This search asks which of 14 crystals of two elements has a Fermi velocity of 5.28 ×10⁵ m/s to within 0.40 ×10⁵ m/s. Candidates are calculated one by one with PBEsol, using VASP 6.6.1.

Earlier calculations give the mean nearest-neighbour distance for every candidate, as listed here.

\begin{tabular}{lrr}
\hline
candidate & structure & mean nearest-neighbour distance (Å) \\
\hline
AgAu & R-3m & 2.87 \\
SnSb & I-4m2 & 3.08 \\
Mg3In & Cu3Au type & 3.15 \\
TaNb & R-3m & 2.82 \\
InPt3 & Cu3Au type & 2.82 \\
MnAu3 & Cu3Au type & 2.86 \\
LiPb & P4/mmm & 3.04 \\
In2Pd & I4/mmm & 2.85 \\
Fe3Sn & Cu3Au type & 2.65 \\
Zr3In & I4/mmm & 3.06 \\
AgW3 & R-3m & 2.66 \\
TiBi & NiAs type & 2.85 \\
TiRu3 & I4/mmm & 2.67 \\
NbCo & WC type & 2.63 \\
\hline
\end{tabular}

The choice is guided by a trend seen in earlier results for crystals of two elements: a larger mean nearest-neighbour distance mostly means a higher Fermi velocity.

Our first choice is AgW3, with a result of 4.76 ×10⁵ m/s. That falls short. A crystal with a larger mean nearest-neighbour distance is next, namely TiRu3 at 2.67 Å, giving 3.45 ×10⁵ m/s. This goes against the rule of thumb, since TiRu3 moved away from the target. The mean nearest-neighbour distance is clearly not the only factor, and the search goes on. We need a higher value, so we choose TaNb with its larger mean nearest-neighbour distance of 2.82 Å. It gives 5.31 ×10⁵ m/s. The search ends here, since this crystal is the one sought.